At which biaxial strain in the (001) plane does the strain normal to the plane of V3Co2RuSi3 (Imm2) reach −1.12 %, within 0.20 %? We answer this with PBEsol calculations in VASP. We can run the calculation only at -2.4, -1.2, +1.2 and +2.4 %.

The search opens with a run at +2.4 %. It yields −2.19 %. So far the value is too low. Given that a crystal that is stretched in a plane usually gets thinner across it, the search turns to −1.2 %, where the calculation yields 1.27 %. A straight line through the two latest runs meets the target near +1.3 %. The closest setting on offer is +1.2 %. It returns −1.15 %. This meets the target −1.12 % within the tolerance and ends the search after three runs.